Calculations with PBE in VASP 6.6.1 are used to find out at which strain along [110] under uniaxial stress the volume per atom of Ag2GePbSe4 (I-4) equals 29.84 Å³, to within 0.01 Å³. Only the settings -1, 0, +1 and +2 % can be computed.

The starting point is 0 %, and the result there is 29.69 Å³. So far the value is too low. It is known that stretching a crystal usually gives it more volume, and this points to +1 % as the next setting. The run there returns 29.77 Å³. A straight line through the last two runs reaches the target at about +1.9 %. The nearest available setting is +2 %, which gives 29.84 Å³. This result is within the tolerance, so the search ends here.